Goal: among 12 films that contain antimony, find one with a work function of 4.756 eV, within 0.070 eV. Work function is calculated one candidate at a time with PBE in VASP 6.6.1. Earlier calculations supply mean nearest-neighbour distance for all candidates, listed below.

```
candidate        crystal structure                     film  mean nearest-neighbour distance (Å)
BaCuSbF(100)                P4/nmm                    9.0 Å                               2.6010
PdSbTe(001)                  P2_13                   13.3 Å                               2.7009
NiSb2(010)                    Pnnm                   15.9 Å                               2.5304
La2Sb(100)                  I4/mmm                    9.3 Å                               3.2684
AlNi2Sb(110)                  Pmm2                    9.6 Å                               2.4373
TlSbTe2(11-20)                R-3m                    6.7 Å                               3.1326
LuScBiSb(11-20)                R3m                    8.6 Å                               2.9331
CuAuSb2(10-10)               P-3m1                   15.1 Å                               2.6885
LaScSb2(001)                     –  13 Å, Sc at the surface                               3.0357
Ba2Sb(100)                  I4/mmm                   10.6 Å                               3.5230
Ga3Sb2N(110)                     –   13 Å, N at the surface                               2.3627
SrCu2Sb2(100)               P4/nmm                    9.2 Å                               2.7563
```

Earlier results on films that contain antimony show a trend: where mean nearest-neighbour distance is larger, work function is mostly smaller. Candidates are chosen with this in mind.

Starting with NiSb2(010), the work function comes out as 4.426 eV. The result is below target, so Ga3Sb2N(110), with a smaller mean nearest-neighbour distance of 2.3627 Å, is next. It gives 4.747 eV. Target met. This crystal ends the search after two runs.